The aim here is to find the biaxial strain in the (0001) plane at which ZnCdSeS (P3m1) has an in-plane stress of 0.559 GPa, within 0.100 GPa. The in-plane stress was calculated with PBE in GPAW. Runs could be performed only at -1, -0.5, +0.5 and +1 %.

A first run at −0.5 % gives −0.516 GPa. At this point the value is too low. It is known that more stretching needs more tensile stress. Following this, we chose +1 %, which gives 0.989 GPa. A straight line through the last two runs reaches the target at about +0.57 %. The nearest available setting is +0.5 %, which gives 0.501 GPa. That result lies within the tolerance, so the search stops after three runs.